Using r2SCAN in VASP, I search for the pressure at which the change in volume per atom of MgCN2 (R-3m) equals -9.3 %, within 0.4 %. The settings at which I am able to carry out runs are 4, 8, 12 and 16 GPa.

I start with a run at 4 GPa and obtain -3.7 %. At the extreme setting I started from, the result was too high. With just one direction left open, 8 GPa is next, and it gives -6.8 %. From the last two runs, a straight line suggests about 11.2 GPa. I take 12 GPa, the nearest available setting, which gives -9.4 %. This is within the tolerance, so the search ends here.